Which biaxial strain in the (0001) plane gives CdZnS2 (P3m1) a volume per atom of 21.8 Å³, within 0.1 Å³, is determined here by calculations with Stillinger-Weber in LAMMPS. Runs could be performed at -2.4, -1.2, 0, +1.2 and +2.4 % and at no other settings.

To begin with, a run at 0 % gives 22.2 Å³. Here the value was too high, and stretching a crystal usually gives it more volume. The next setting chosen on that basis was -1.2 %, giving 21.8 Å³. The result falls within the tolerance, which concluded the search.